**Finding the biaxial strain in the (0001) plane that gives ZrSe2 (CdI2 type) a chosen mean nearest-neighbour distance**

The task: find the biaxial strain in the (0001) plane at which ZrSe2 (CdI2 type) has a mean nearest-neighbour distance of 2.665 Å, within 0.001 Å. We calculate with LDA in CP2K. We restrict the search to 0, +1, +2 and +3 %, since these are the only settings at which a run is possible.

We begin at +2 %, which gives 2.672 Å. The value so far is too high. Since stretching a crystal usually moves its atoms apart, we move to 0 %, which gives 2.658 Å.

A straight line through the last two runs reaches the target at about +1.0 %. The nearest available setting is +1 %, which gives 2.665 Å. The result matches 2.665 Å within the tolerance, which ends the search.